## Searching sheets that contain gallium for a target minimum direct gap

The task is to find, among 9 sheets that contain gallium, a crystal whose minimum direct gap lies within 0.050 eV of 2.018 eV. Candidates are calculated one after the other with PBE+D3 in CP2K.

Values of the mean nearest-neighbour distance for all candidates come from earlier calculations and are shown here.

```
candidate                  form  mean nearest-neighbour distance (Å)
GaInTeSe               2 layers                                 2.65
GaP                single layer                                 2.26
GaInTe2            single layer                                 2.67
GaTe       parallel, Te over Ga                                 2.57
GaInSeS            single layer                                 2.52
Ga2SeS             single layer                                 2.42
GaN                single layer                                 1.86
GaInSe2                2 layers                                 2.59
GaSe                   4 layers                                 2.47
```

Since earlier results for sheets that contain gallium show that those with a larger mean nearest-neighbour distance mostly have a smaller minimum direct gap, the mean nearest-neighbour distance of each candidate offered a guide to where its minimum direct gap would lie. For the first candidate, GaInTeSe, the calculated minimum direct gap is 0.230 eV. This is below the target, and GaP is chosen next for its smaller mean nearest-neighbour distance of 2.26 Å. It yields 2.014 eV. The search ends here, as this crystal is the one that was looked for.